For La4B2N5 (C2/m), we seek the strain along [100] under uniaxial stress at which the transverse strain comes to 0.23 % within 0.04 %, using PBEsol calculations in Quantum ESPRESSO. Calculations are available only at -1.6, -0.8, +0.8 and +1.6 %, so the answer must be chosen from these settings.

The first run, at +1.6 %, gives -0.43 %. Because a crystal that is stretched in one direction usually shrinks across it, a value that is too low calls for a move to -0.8 %. That setting gives 0.22 %. This agrees with the target of 0.23 % within the tolerance, so the search ends after two runs.